This section identifies which of 14 crystals that contain molybdenum has an effective hole mass of 0.940 mₑ, within 0.040 mₑ. We calculated candidates one by one with rev-vdW-DF2 in VASP. Earlier calculations provide the minimum direct gap for all candidates. The table lists them.

```
candidate         minimum direct gap (eV)
WMo3Te7Se (P3m1)                    0.640
W2Mo2Se7S (P3m1)                    0.766
WMo2Se2S4 (P3m1)                    0.954
WMo3O8 (Pmm2)                       1.367
W3MoS8 (Imm2)                       1.524
Mo2SeS3 (Cm)                        1.451
WMoO4 (P-3m1)                       1.232
WMoS4 (P-6m2)                       1.513
WMoTe3S (Pmc2_1)                    0.824
WMoTe4 (Cm)                         0.992
WMo3Te4Se4 (Pm)                     0.911
Mo4Te4Se3S (Pm)                     0.961
Mo2SeS3 (Pm)                        1.467
W3MoSe8 (P-6m2)                     1.244
```

The choice of candidates followed a trend from earlier results for crystals that contain molybdenum. In these, the effective hole mass mostly falls as the minimum direct gap rises.

The first candidate is WMo3Te4Se4. Its effective hole mass is 1.579 mₑ.

The result exceeds the target. WMo3O8, with its larger minimum direct gap of 1.367 eV, gives 0.497 mₑ.

A straight line through the last two results points to a minimum direct gap near 1.180 eV. The nearest candidate left is WMoO4 (1.232 eV), and it gives 0.516 mₑ.

The value is too low. The next candidate, WMo2Se2S4, has a smaller minimum direct gap of 0.954 eV and gives 0.950 mₑ.

This is the crystal that was sought.